# Search over biaxial strain in its plane for a specified effective hole mass of GaInSe2 (single layer)

The aim is to find the biaxial strain in its plane that brings the effective hole mass of GaInSe2 (single layer) to 3.54 mₑ, within a tolerance of 0.05 mₑ. The calculations are carried out with PBE in SIESTA. No settings other than -0.75, 0, +0.75 and +1.5 % could be computed in this series.

The first run, at 0 %, gave 2.97 mₑ.

The value falls short of the target, and one run alone does not indicate the direction. A second run at +1.5 % gave 2.48 mₑ.

The last step went in the wrong direction. The next run was made on the other side, at −0.75 %, and gave 3.52 mₑ.

The target is thus met within the tolerance, and the search concludes.

The runs described above are listed below in the order in which they were carried out.

| strain (%) | hole mass (mₑ) |
|---|---|
| 0 | 2.97 |
| 1.5 | 2.48 |
| −0.75 | 3.52 |